The task was to find which of 9 crystals that contain silicon has a formation energy of -0.838 eV/atom, within 0.080 eV/atom. The formation energy was calculated for one candidate at a time with MACE-MPA-0 in MACE.

Earlier calculations had given the following values of mean nearest-neighbour distance for the candidates.

```
candidate           mean nearest-neighbour distance (Å)
TiTa3Zn2Si2 (Fmm2)                                 2.74
Mg2SiSnN4 (P2_1)                                   1.92
HfTiV2Si4 (R3m)                                    2.52
ZrSi6C7 (R3m)                                      1.92
TiSi2N4 (I-42d)                                    1.78
ZnSiO3 (R32)                                       1.85
AlGaSiO5 (Pc)                                      1.73
Hf2ZnSi (P4/mmm)                                   2.84
Ti7NiSi8 (Pm)                                      2.44
```

Among crystals that contain silicon, earlier data showed mean nearest-neighbour distance and formation energy mostly rising together: a larger mean nearest-neighbour distance usually meant a higher formation energy. Candidates were picked accordingly.

Run one was done for ZnSiO3 and gave -2.165 eV/atom.

The value was below the target. HfTiV2Si4 followed, with a larger mean nearest-neighbour distance of 2.52 Å, and yielded -0.365 eV/atom.

By linear estimate, the target corresponded to a mean nearest-neighbour distance of about 2.34 Å. Ti7NiSi8 was the closest remaining match at 2.44 Å and gave -0.668 eV/atom.

To bring the value down, a smaller mean nearest-neighbour distance was needed. Mg2SiSnN4, at 1.92 Å, was calculated and returned -0.796 eV/atom.

This crystal matched the requirement, and the search ended after four runs.